This memo tracks a search: for Si3Ge5 (P3m1), what strain along [1-100] under uniaxial stress brings the mean nearest-neighbour distance to 2.4013 Å within 0.0005 Å? Each run uses PBEsol in the unnamed code. The choice is restricted to the settings we can actually run, which are 0, +1.2, +2.4 and +3.6 %.

First up is +2.4 %, giving 2.4052 Å. So far the result is too high. We know that stretching a crystal usually moves its atoms apart, so that points to +1.2 % as the next setting. It gives 2.4024 Å.

The last step went the right way but not far enough, so we go further, to 0 %. It gives 2.3997 Å. Neither 0 % nor +1.2 % gets within the tolerance, although the target of 2.4013 Å lies between their results. The closer of the two is +1.2 % (2.4024 Å). Drawing a straight line between them, the target would be reached at roughly +0.7 %.